**Determination of the share of N replaced by As at which GaN (wurtzite) attains a specified lattice parameter a**

Calculations with MACE-MPA-0+D3(BJ) in MACE 0.3.16 are used to establish the share of N replaced by As that gives GaN (wurtzite) a lattice parameter a of 3.9917 Å, to within 0.0400 Å. Runs are limited to the following settings: 0, 33.3, 50, 83.3 and 100 %.

At 33.3 %, a value of 3.4689 Å is obtained. The value is below the target, and the direction of change is not yet known, so 83.3 % is tried next. It gives 3.8545 Å. Since the target was approached but not reached, the search is continued to 100 %, where 4.0073 Å is obtained. The tolerance is met, and no further runs are needed. In all, three runs were made. Interpolating between the runs, a value of exactly 3.9917 Å is expected at about 98.3 %.

The following table lists every run mentioned in the preceding text, in the sequence in which the runs were made.

| share replaced (%) | a (Å) |
|---|---|
| 33.3 | 3.4689 |
| 83.3 | 3.8545 |
| 100 | 4.0073 |